Which strain along [11-20] under uniaxial stress gives SrBi2O6 (P-31m) the wanted minimum direct gap

The target is a minimum direct gap of 1.76 eV for SrBi2O6 (P-31m), within 0.01 eV, and the setting to find is the strain along [11-20] under uniaxial stress. The runs used MS1 in VASP. The available settings for runs are 0, +1, +2 and +3 %, and no others.

I started at +3 %, which gives 1.61 eV.

With the first run at the limit of the range giving a value that was too low, every remaining setting lies on one side of it. Next in line was +2 %, which gave 1.66 eV.

The last two runs give a linear estimate of about 0.0 %. The next run is at 0 %, the nearest setting, and gives 1.76 eV.

The result is within the tolerance. The search is finished after three runs.